# Finding the right pressure for a chosen density in Ni2Ge (P6_3/mmc)

Calculations with r2SCAN, run in VASP, are used here to find the pressure that brings the density of Ni2Ge (P6_3/mmc) to 9.332 g/cm³ within 0.010 g/cm³. Not every setting is open to calculation. Runs can be carried out at 0, 1.5, 3, 4.5 and 6 GPa only.

Starting at 6 GPa, the calculation gives 9.400 g/cm³. The result so far is too high, and physics points the way: pressure raises the density. Moving accordingly to 3 GPa gives 9.271 g/cm³.

The last two points, joined by a straight line, suggest about 4.4 GPa. Taking the nearest setting, 4.5 GPa, the result is 9.336 g/cm³. That meets the target: at 4.5 GPa, the value is 9.336 g/cm³, after three runs in all.